The question here is what biaxial strain in the (001) plane brings the strain normal to the plane of Sc2SiGeO7 (Cm) to -0.6 %, within 0.2 %. Runs with rigid-ion Morse in LAMMPS are used to find it. Calculations exist at -1.6, -0.8, +0.8 and +1.6 %. Settings in between were not run.

The search starts at -1.6 %, where the result is 1.5 %. At this point the value is too high. The search continues on the side given by the fact that a crystal that is stretched in a plane usually gets thinner across it, which leads to +0.8 % and a result of -0.7 %. That lies close enough to the target of -0.6 %, so no further runs are needed. For exactly -0.6 %, interpolation between the runs gives a setting of about +0.691 %.